Which of 11 crystals that contain antimony has a maximum zone-centre phonon frequency without LO shift of 362.49 cm⁻¹, within 8.00 cm⁻¹? The maximum zone-centre phonon frequency without LO shift is calculated with PET-OMAD-S+D3(BJ) in UPET 0.3.1, one candidate at a time.

The bulk modulus of each candidate, known from earlier calculations, is listed below.

| candidate | bulk modulus (GPa) |
|---|---|
| Al7Sb2As5 (R3m) | 65.58 |
| GaIn2Sb2As (Imm2) | 51.65 |
| Al2In4B2Sb3As5 (C2) | 66.78 |
| Sb2Te2S (R3m) | 49.27 |
| Al3InSb2As2 (C2) | 59.47 |
| Al4SbAs3 (R3m) | 66.18 |
| Ga5SbAs2P2 (Cm) | 71.30 |
| Sb4Te3Se3 (C2/m) | 48.28 |
| SbAsTe2Se (P2_1/m) | 51.67 |
| In3SbAsP (Imm2) | 56.60 |
| BiSbTeSe2 (R3m) | 48.16 |

Earlier results for crystals that contain antimony show that those with a higher bulk modulus mostly have a higher maximum zone-centre phonon frequency without LO shift. This trend guides the choice of candidates. We start with In3SbAsP, which gives 301.71 cm⁻¹. This is too low, so a crystal with a higher bulk modulus is next: Al3InSb2As2, with a bulk modulus of 59.47 GPa. It gives 357.80 cm⁻¹. This result lies within the tolerance, so this crystal is the one looked for.